Which of the crystals of four elements meets a set formation energy

Which of 16 crystals of four elements has a formation energy of -2.36 eV/atom, within 0.10 eV/atom? To answer this, optB88-vdW calculations in SIESTA were run for one candidate at a time.

Values of volume per atom for all candidates were available from earlier calculations and are tabulated below.

| candidate | structure | volume per atom (Å³) |
|---|---|---|
| Na4WMoO8 | F-43m | 13.68 |
| La2MgCdAg4 | P4/mmm | 23.38 |
| Zr2Hf2AsC3 | R-3m | 14.58 |
| W2Mo2Te7Se | Pm | 26.55 |
| LaLuAl2O6 | R32 | 10.75 |
| La2MgP2Te | P-6m2 | 34.55 |
| HfTiCN | P4/mmm | 11.15 |
| NiPdPt2Ge4 | Pm | 16.39 |
| LuScI2O2 | P4mm | 22.10 |
| LiLu4GaS8 | F-43m | 23.07 |
| TaAlN2O | Fmmm | 12.16 |
| AlGaInSb3 | P3m1 | 32.61 |
| AlIn5As4N2 | Pmm2 | 23.39 |
| Mg2InCuS4 | I-42m | 22.72 |
| GaInTeSe2 | Cm | 27.31 |
| Ti3Ni3SiGe2 | P-6 | 13.85 |

Earlier data on crystals of four elements linked a larger volume per atom with a higher formation energy in most cases. This relation, limited to crystals of four elements, directed the search. The first candidate was W2Mo2Te7Se, with a calculated formation energy of -0.15 eV/atom. Since the value exceeded the target, LaLuAl2O6 was chosen for its smaller volume per atom of 10.75 Å³. Its result was -3.63 eV/atom. The last two results, joined by a straight line, pointed to a volume per atom of about 16.52 Å³. Among the remaining crystals, NiPdPt2Ge4 was closest at 16.39 Å³, giving -0.34 eV/atom. A linear estimate from the last two results placed the target near a volume per atom of 12.93 Å³. The closest candidate left was Na4WMoO8, at 13.68 Å³, which gave -2.42 eV/atom. This crystal met the target, so the search stopped here.